To find, among 10 crystals of space group I222, the one with a mean nearest-neighbour distance of 2.3105 Å, within 0.0200 Å, I calculated the candidates one by one using PBEsol in VASP. The mean atomic mass was known beforehand for all candidates, and I have listed it in the table below.

```
candidate	mean atomic mass (u)
Cs4VGaAs4	95.2
MgZnSi2O6	24.2
GaInTe2	109.9
HfTa4NbSi12	74.0
BaAg2SnS4	75.0
CaAg2SiS4	51.5
GaInSe2	85.6
CaAu2SiS4	73.8
BaAg2GeSe4	92.7
TaNb3Se16I2	89.9
```

Earlier results for crystals of space group I222 show that those with a higher mean atomic mass mostly have a larger mean nearest-neighbour distance, and I used this to guide the choice.

To begin with I took HfTa4NbSi12, which gave 2.5730 Å. Being too high, the result pointed to a crystal with a lower mean atomic mass. That was CaAg2SiS4, at 51.5 u, with a result of 2.3175 Å. This is therefore the crystal the search was meant to find, reached after two runs.